For IrO2 (rutile) we seek the strain along [100] under uniaxial stress that brings its uniaxial stress to −1.570 GPa, allowing a tolerance of 0.200 GPa. The calculations are run with PET-OMAD-S in UPET. Only the settings -2, -1, +1 and +2 % can be computed. Intermediate values are not available.

A first calculation at −1 % yields −0.867 GPa. Our value is too high at this stage. Since more stretching needs more tensile stress, the next setting to try is −2 %, and it gives −1.610 GPa. So −2 % is the answer, since it gives −1.610 GPa. This took two runs.